Calculations with PET-OMat-S in UPET are used to find the share of Fe replaced by Mn at which the distance to the site's neighbours of Fe2P (P4/nmm) comes to 2.2263 Å, within 0.0020 Å. Calculations can be run only at the settings 0, 6.25, 12.5 and 25 %, so the answer has to be taken from among these values.

At 12.5 %, the first run yields 2.2158 Å.

This lies below the target. To see which way the value moves, a second run is made at 0 %, which gives 2.1758 Å.

The change went the wrong way. A run at 25 %, on the other side, follows and gives 2.2254 Å.

This is close enough to the target to fall within the tolerance, and the search finishes with three runs.